Suppose we want the in-plane stress of Ni2SiGe (P2_1/m) to be -5.79 GPa, within 0.50 GPa. At which biaxial strain in the (001) plane does this happen? We find out through calculations with MACE-MPA-0, run in MACE. Only -2.4, -1.2, +1.2 and +2.4 % are available as settings for the runs, and any answer must be chosen from among them.

We begin with a first run at +1.2 %, which gives 2.41 GPa. With a value that is too high, we can use what physics tells us to pick the next setting. In this case more stretching needs more tensile stress, which points toward -2.4 %, and that setting gives -5.46 GPa. That is close enough to -5.79 GPa, so the answer is -2.4 %, where the value is -5.46 GPa. Altogether we needed two runs.